### BN (P-6m2): choosing the pressure to reach a given lattice parameter c

This section determines the pressure at which BN (P-6m2) has a lattice parameter c of 6.01 Å, to within 0.04 Å, using LDA calculations in CP2K. I could run the calculations only at the following settings: 0, 2, 4 and 8 GPa.

A first run at 0 GPa resulted in 6.49 Å. It is known that pressure usually shortens the lattice parameters. Because the current value was too high, this pointed to 4 GPa as the next setting, and the run there gave 5.99 Å.

This is within the tolerance, so the search ended there after two runs. An interpolation between the runs places the exact value of 6.01 Å at about 3.84 GPa.